The question here is what pressure brings the lattice parameter a of ReMoSe3S (P3m1) to 3.195 Å, to within 0.002 Å. Calculations with LDA in SIESTA answer it. The runs are limited to the following settings: 0, 1, 2 and 4 GPa.

Starting point 4 GPa, result 3.174 Å. The value so far is too low. Since pressure usually shortens the lattice parameters, the next run goes to 2 GPa, which gives 3.195 Å. This one is inside the tolerance, and the search ends with two runs.